Which of 14 crystals that contain silicon has a formation energy of −1.931 eV/atom, within 0.100 eV/atom? To answer this, I calculated the formation energy of one candidate after another with PBEsol in GPAW. Each candidate's volume per atom was already available from earlier calculations. I list them here.

| candidate | structure | volume per atom (Å³) |
|---|---|---|
| Si6GeSnO16 | C2/m | 8.62 |
| SiGe4 | Imm2 | 22.33 |
| CoNi3Si4 | Pm | 11.79 |
| Ni3PdSi2Ge2 | Pm | 13.20 |
| Ti3Co2PtSi2Ge | Amm2 | 13.55 |
| NaAlSi2O6 | C2/c | 10.26 |
| YAgSi | P-62m | 19.27 |
| Zr2SiGeO8 | Pm | 10.66 |
| Zr2TiTaSi4 | Pmm2 | 16.20 |
| CdAgAuSiSe4 | I-4 | 24.94 |
| MgSiBi2 | P3m1 | 33.20 |
| SiGeSn2O8 | Cmm2 | 10.33 |
| ZrHfSi2 | Pmmn | 17.44 |
| Co3NiSi4 | R3 | 10.74 |

To choose among the candidates, I relied on earlier results for crystals that contain silicon: in these, the formation energy is mostly higher where the volume per atom is larger.

Starting with Ni3PdSi2Ge2, I obtain −0.481 eV/atom.

To bring the result down, I turned to Si6GeSnO16, which has a smaller volume per atom of 8.62 Å³. Its result is −2.425 eV/atom.

The last two results, joined by a straight line, point to a volume per atom of about 9.78 Å³. Among those left, NaAlSi2O6 is closest, at 10.26 Å³. It yields −2.769 eV/atom.

The result of NaAlSi2O6 departs from the expected trend and moves away from the target, so more than the volume per atom is involved. The search went on. Since the result falls short of the target, the next candidate has a larger volume per atom. I took CoNi3Si4 (11.79 Å³) and obtained −0.600 eV/atom.

A linear estimate from the last two points gives a volume per atom of about 10.85 Å³, so I chose Co3NiSi4, whose volume per atom of 10.74 Å³ is the nearest among the remaining candidates. This gives −0.670 eV/atom.

Since the result exceeds the target, the next candidate has a smaller volume per atom. I took SiGeSn2O8 (10.33 Å³) and obtained −1.936 eV/atom.

The search therefore ends here, with this crystal as the one sought.